Screening crystals of space group I-4m2 by maximum zone-centre phonon frequency without LO shift

The search is for a crystal among 11 crystals of space group I-4m2 whose maximum zone-centre phonon frequency without LO shift is 670.93 cm⁻¹, within 30.00 cm⁻¹. Candidates are calculated one at a time with SevenNet-0 in SevenNet. For each candidate the volume per atom is already known from earlier work of this kind and appears in the table that follows.

```
candidate    volume per atom (Å³)
ZrNiRuSi2                   14.82
Si2Ge3Sn                    24.10
YTaSiGeO8                   11.84
La3Si2N3O4                  12.03
GaIn4Sb3As2                 32.32
Zr2SiSnO8                   12.53
ZrCoRuSi2                   14.69
Ce2SiSnO8                   14.26
Mg3Te2Se                    31.71
VSbO4                       12.99
Zn3Se2S                     22.46
```

Among crystals of space group I-4m2, a larger volume per atom has mostly gone together with a lower maximum zone-centre phonon frequency without LO shift in earlier results, and the choice of candidates follows this trend.

For Zn3Se2S, the first candidate, the calculated maximum zone-centre phonon frequency without LO shift is 263.29 cm⁻¹. To raise the value, a crystal with a smaller volume per atom is needed. YTaSiGeO8, with 11.84 Å³, gives 871.90 cm⁻¹. A linear estimate from the last two results places the target near a volume per atom of 15.35 Å³. The closest remaining candidate is ZrNiRuSi2, at 14.82 Å³, which yields 474.88 cm⁻¹. By a linear estimate, a volume per atom of about 13.35 Å³ should meet the target. Among the remaining crystals, VSbO4 lies nearest with 12.99 Å³. Its result is 651.75 cm⁻¹. It is thus the crystal that was looked for.